Minimum direct gap of Sb2S3 (Pnma) as a function of biaxial strain in the (001) plane

Sought here is the biaxial strain in the (001) plane at which Sb2S3 (Pnma) attains a minimum direct gap of 1.018 eV, within 0.020 eV, as calculated with rVV10 in VASP. Runs are restricted to 0, +1.5, +3 and +4.5 %, and no intermediate settings can be computed.

A first run at +4.5 % results in 0.891 eV.

A value that is too low, from a first run at an extreme setting, leaves settings on one side only. Next in line was +3 %, which gave 1.007 eV.

With this, the search is complete after two runs.